In this section, 11 crystals of space group Fm-3m that contain oxygen were searched for one with a band gap of 1.9 eV to within 0.1 eV. The runs were made one after another with PW91 in SIESTA 5.4.2.

For each candidate, the formation energy was available from previous calculations, as the table shows.

```
candidate  formation energy (eV/atom)
Cs2AuPtO6                      −0.491
TiCd2SiO6                      −2.096
Ba2HfPbO6                      −2.613
Ba2ScTaO6                      −3.466
Ba2TiPbO6                      −2.490
BaSrHf2O6                      −3.589
SrCaTi2O6                      −3.388
Ba2ZrTiO6                      −3.465
Ca2TiSiO6                      −3.135
SrTi2PbO6                      −2.967
Ba2ZrSnO6                      −2.961
```

In choosing among the candidates, use was made of earlier results for crystals of space group Fm-3m that contain oxygen: those with a higher formation energy had mostly shown a smaller band gap. The search began with Ba2ZrTiO6, which gave 2.3 eV. This was too high, so a crystal with a higher formation energy was taken next: SrTi2PbO6, whose formation energy was −2.967 eV/atom. It gave 1.9 eV. This crystal was therefore the one sought, and the search ended after two runs.